For In5Sb2As3 (Cm), the share of In replaced by Al is changed until the mean nearest-neighbour distance is 2.61 Å, within 0.01 Å. All runs are done with PBEsol in Quantum ESPRESSO. Only the values 0, 20, 60, 80 and 100 % can be sampled in the calculations.

At 0 %, the first run gives 2.67 Å.
Run one used the outermost setting, and the value came out too high. The remaining settings are all on one side. The search moved to 60 %. This run gave 2.54 Å.
A straight line through the last two runs reaches the target at about 28 %. The nearest available setting is 20 %, which gives 2.61 Å.
This value is close enough to the target. The search is complete after three runs.